The task is to find a crystal with a band gap of 1.32 eV, within 0.20 eV. There are 10 crystals of three elements to choose from. We calculate them one by one with HSE06@PBE in GPAW 26.7.0. We did not relax the structures again. They had been relaxed with PBE before. Each candidate's mean atomic mass is known in advance. It is listed below.

```
candidate          mean atomic mass (u)
LaInS3 (P3m1)                     69.98
AlGaO3 (C2/m)                     28.94
LiInO2 (I4_1/amd)                 38.44
Zn2P2O7 (C2/m)                    27.70
SrCd2P2 (P-3m1)                   74.88
Ga6As5P (P3m1)                    68.66
SrCaSn (Pnma)                     82.14
Pb6TeS5 (P2/m)                   127.59
BaCd2P2 (P-3m1)                   84.82
HfTeO5 (Pnma)                     55.16
```

We choose the next candidate with a rule from earlier results. For crystals of three elements, the band gap is mostly smaller when the mean atomic mass is higher.

First we calculate LaInS3. Its band gap is 2.22 eV. This lies above the target. So we move to a higher mean atomic mass. BaCd2P2 has 84.82 u and gives 1.33 eV. This is the crystal we want. It took two runs to find it.